We look for a crystal among 9 crystals of three elements with a minimum direct gap of 1.02 eV, to within 0.20 eV. Each run covers one candidate, with HSE06@PBE in GPAW 26.7.0. Relaxation of the structures was done earlier, with r2SCAN. The mean atomic mass of each candidate is already known:

| candidate | mean atomic mass (u) |
|---|---|
| Al4SbP3 (Cm) | 40 |
| SnSeS (Imma) | 77 |
| Ca2HfO4 (Pbam) | 46 |
| AlBiO3 (P6_3/mmc) | 57 |
| AlNO4 (P3_121) | 17 |
| Ge3Te2Se (P-3m1) | 92 |
| CaSiO3 (R-3c) | 23 |
| RbIO3 (R3m) | 52 |
| AlGa5N6 (R3) | 38 |

Earlier results show that for crystals of three elements the mean atomic mass and the minimum direct gap mostly move in opposite directions: a higher mean atomic mass, a smaller minimum direct gap. The choice follows this rule. The first candidate is AlGa5N6, with a minimum direct gap of 3.56 eV. Since the value is too high, we pick AlBiO3, whose mean atomic mass is higher at 57 u. The result is 2.82 eV. Above target. The next candidate, SnSeS, has a higher mean atomic mass of 77 u and gives 1.11 eV. That matches the target of 1.02 eV, so this crystal is the one sought. The search ends after three runs.